For Cd2Hg2TeSeS2 (Pm), the question is which strain along [001] under uniaxial stress gives a volume per atom of 29.98 Å³ within 0.01 Å³. Each run is a PBE calculation in VASP. The entries for this crystal cover 0, +0.8, +1.6 and +2.4 % and no other settings.

The search begins at 0 % with a result of 29.84 Å³.

The last result is too low. As stretching a crystal usually gives it more volume, the next candidate is +0.8 %, whose run gives 29.91 Å³.

Drawing a straight line through the last two runs puts the target near +1.60 %. The closest available setting is +1.6 %, which gives 29.98 Å³.

The result meets the target of 29.98 Å³ within the tolerance. The search is complete.

Below is a list of all runs, in the order in which they were made.

| strain (%) | volume per atom (Å³) |
|---|---|
| 0 | 29.84 |
| 0.8 | 29.91 |
| 1.6 | 29.98 |